To find which of 9 crystals of three elements had an effective hole mass of 0.595 mₑ (tolerance 0.050 mₑ), I calculated the effective hole mass candidate by candidate using CP2K 2026.2 with PBE. The geometries came from an earlier relaxation with PBEsol. I started from the band gap values that earlier calculations had produced for the candidates:

```
candidate         band gap (eV)
Al5B3N8 (Pm)               3.89
Al2InN3 (Cc)               2.10
SiCO4 (P6_3)               6.14
TaAg3Se4 (P-43m)           1.58
LaSbO4 (Pbcn)              3.09
SrWS4 (I4_1/a)             1.16
Al4AsP3 (Cm)               1.51
TaAgO3 (R-3c)              1.92
Ga3InP4 (R3m)              1.05
```

I relied on a trend seen in earlier results for crystals of three elements: a larger band gap mostly came with a larger effective hole mass.

1. I started with LaSbO4, which gave 1.341 mₑ.
2. The result was above the target, so the next candidate needed a smaller band gap. I chose Ga3InP4 (1.05 eV), which gave 0.227 mₑ.
3. A straight line through the last two results put the target at a band gap of about 1.72 eV. Of the crystals left, TaAg3Se4 came nearest (1.58 eV), and it gave 0.616 mₑ.

With this crystal inside the tolerance, the search was complete after three runs.